### Finding the biaxial strain in the (0001) plane that gives ZnCd3S4 (P3m1) a chosen band gap

At which biaxial strain in the (0001) plane does the band gap of ZnCd3S4 (P3m1) reach 1.33 eV, within 0.01 eV? We answer this with PBE calculations in Quantum ESPRESSO. A relaxation with LDA precedes these calculations and fixes the crystal structures. We can run the calculation only at -2.4, -1.2, 0, +1.2 and +2.4 %.

At 0 %, the starting point, the calculation yields 1.37 eV. Too high a value and only one run leave the direction open. A second calculation at −1.2 % returns 1.33 eV. The value falls within the tolerance, which concludes the search.